The question is which of 10 crystals of four elements has a minimum direct gap of 4.953 eV, within 0.100 eV. The minimum direct gap is calculated with LAK in VASP, one candidate at a time. All calculations start from geometries that had been relaxed with r2SCAN.

The mean atomic mass of each candidate is already known and is listed in the following table.

| candidate | structure | mean atomic mass (u) |
|---|---|---|
| NaLaTi2O6 | Imm2 | 35.4 |
| Sr2Zr3SnO9 | P4/mmm | 47.4 |
| KLiSn4Br10 | I422 | 82.5 |
| Mg2Sc3AlO8 | R-3m | 24.2 |
| K4AgAuBi2 | C2/m | 109.9 |
| Mg2SiGeO6 | R3 | 24.5 |
| Y2TaNbO8 | P2 | 48.3 |
| LaAl2BiO6 | P4/mmm | 49.8 |
| Na3SeO4F | I4/mcm | 25.7 |
| ZrTiSn2O6 | Pmm2 | 47.3 |

Among crystals of four elements, a higher mean atomic mass has in earlier results mostly gone with a smaller minimum direct gap, which served as a guide in choosing the next candidate.

For Sr2Zr3SnO9, the first crystal calculated, the minimum direct gap is 3.413 eV.

As the value is below the target, Mg2Sc3AlO8 is chosen next for its lower mean atomic mass of 24.2 u, and it gives 4.987 eV.

This crystal is therefore the one that was sought, and the search ended there.